Calculations with PBEsol in Quantum ESPRESSO were used to establish the biaxial strain in the (110) plane at which Si3Ge (P-4m2) attained a density of 3.072 g/cm³, with a tolerance of 0.006 g/cm³. The grid of settings comprised 0, +1.2, +2.4 and +3.6 % only.

At 0 %, the initial calculation yielded 3.160 g/cm³. The result was too high. It is known that stretching a crystal usually lowers its density. The search therefore moved to +1.2 %, and this run gave 3.115 g/cm³. A linear estimate from the last two runs placed the target near +2.3 %, so the next run was made at +2.4 %, the closest available setting. It gave 3.073 g/cm³. This lay close enough to the target of 3.072 g/cm³, and the search stopped after three runs.